At which pressure does the volume per atom of GeSb2Se4 (I-4m2) come to 25.978 Å³, within 0.040 Å³? Calculations with PBE in VASP answer the question. For this question, the data set offers runs at 0, 0.5, 1 and 1.5 GPa and nowhere else.

We start at 0 GPa and obtain 26.690 Å³. The current value is too high, and pressure lowers the volume per atom. The search therefore continues with 0.5 GPa, where it finds 26.433 Å³.

The last two runs, joined by a straight line, point to about 1.39 GPa. The closest available setting, 1.5 GPa, gives 25.956 Å³. This meets the target. The answer is 1.5 GPa, which gives 25.956 Å³.

The following table records all runs from this section in the order they ran.

```
pressure (GPa),volume per atom (Å³)
0,26.690
0.5,26.433
1.5,25.956
```